For HfTiPb2O6 (Pmm2), we search for the strain along [010] under uniaxial stress that brings the density to 9.218 g/cm³, within 0.006 g/cm³. Each run uses PBEsol in VASP 6.6.1. The available runs use -2, -1, 0, +1 and +2 %, and nothing lies in between.

A first run at 0 % returns 9.190 g/cm³. So far the value is too low. We know that stretching a crystal usually lowers its density. This points to -2 % as the next setting, and it yields 9.236 g/cm³. A straight line through the last two runs reaches the target at about -1.2 %. The nearest available setting is -1 %, and it gives 9.217 g/cm³. With this value inside the tolerance, no further run is needed.